Matching a required longitudinal speed of sound within crystals of space group P3m1

Goal: pick, from 11 crystals of space group P3m1, a crystal with a longitudinal speed of sound of 9.03 km/s within 0.10 km/s. The longitudinal speed of sound comes from PET-MAD-S 1.6 runs in UPET 0.3.1, one candidate at a time. The table below lists the mean nearest-neighbour distance of each candidate from earlier calculations.

```
candidate    mean nearest-neighbour distance (Å)
MgZn6HgS8                                  2.358
InBP2                                      2.131
Al5In3Sb8                                  2.709
Mg2Hg2TeSe3                                2.639
GaBN2                                      1.654
CaAlAs                                     2.695
MgZnCd2S4                                  2.432
Ru2Mo2P3C                                  2.332
NaAgF2                                     2.341
Ge3C                                       2.124
MgCd3Se2S2                                 2.548
```

Among crystals of space group P3m1, those with a larger mean nearest-neighbour distance mostly have a lower longitudinal speed of sound, according to earlier results. We use this to choose the next candidate.

First, MgCd3Se2S2 yields 4.07 km/s. The value undershoots, so we select Ge3C, whose mean nearest-neighbour distance of 2.124 Å is smaller. This gives 5.57 km/s. To raise the value, we pick a crystal with a smaller mean nearest-neighbour distance, GaBN2 at 1.654 Å. It gives 9.06 km/s. That value meets the target, which identifies this crystal and ends the search.